Value of biaxial strain in the (0001) plane giving a required volume per atom for Cu6PtIr3 (P-6m2)

Runs with PBEsol in the unnamed code determine at which biaxial strain in the (0001) plane the volume per atom of Cu6PtIr3 (P-6m2) comes to 12.791 Å³, within 0.040 Å³. Calculations can be run at -2.4, -1.2, 0, +1.2 and +2.4 % only.

The search starts at 0 %, with a result of 12.859 Å³.

So far the result is too high, and because stretching a crystal usually gives it more volume, the search moves to −2.4 %: 12.499 Å³.

Since the target falls between the results at −2.4 % and 0 %, the next run is at −1.2 %: 12.676 Å³.

No available setting gives 12.791 Å³ within the tolerance. It falls between the results for −1.2 % and 0 %, and the closer of these is 0 %, with 12.859 Å³. Linear interpolation suggests about −0.4 %.